## Selecting from crystals of space group Imm2 by effective hole mass

The aim is to find which of 11 crystals of space group Imm2 has an effective hole mass of 0.19 mₑ, within 0.01 mₑ. The effective hole mass is calculated for one candidate at a time with r2SCAN in VASP.

The following values of the minimum direct gap come from earlier calculations on the candidates.

```
candidate,minimum direct gap (eV)
Al2GaAs3,1.99
Zn5Te2Se3,1.34
Al3Sb2As,1.43
Si3Ge5Sn2,0.59
GaB2Sb2As,1.43
Si7Ge3,1.05
Cd5Hg2Te6Se,0.54
Si2Ge3Sn,0.81
Al2GaSb2As,0.92
Si11Ge3,0.67
B5Sb3As2,0.91
```

In earlier results for crystals of space group Imm2, the minimum direct gap and the effective hole mass mostly rise together: a larger minimum direct gap comes with a larger effective hole mass. This is used to select candidates.

1. The first candidate is Zn5Te2Se3, with an effective hole mass of 0.40 mₑ.
2. To bring the value down, Cd5Hg2Te6Se is calculated next, with a smaller minimum direct gap of 0.54 eV. It yields 0.14 mₑ.
3. Fitting a straight line to the last two points gives a target minimum direct gap near 0.69 eV. Si11Ge3, with 0.67 eV, is the nearest candidate left and gives 0.20 mₑ.

This crystal is the one that was looked for, and the search ends here.